# Locating the share of In replaced by Al at which In8Sb7As (Fmm2) attains a target density

The aim is to find the share of In replaced by Al that brings the density of In8Sb7As (Fmm2) to 5.1 g/cm³ with a tolerance of 0.1 g/cm³. Calculations are carried out at the PBEsol level in VASP 6.6.1. Runs are available exclusively at 0, 25, 50, 87.5 and 100 %, and no intermediate settings were examined.

A first run is performed at 100 % and gives 4.2 g/cm³. Because the first run, performed at the limiting setting, fell short of the target, the search is confined to one side, and 87.5 % is evaluated next, yielding 4.4 g/cm³.

A straight line through the last two runs reaches the target at approximately 44 %. The nearest available setting, 50 %, gives 5.0 g/cm³. As this matches 5.1 g/cm³ within the tolerance, the procedure is complete after three runs.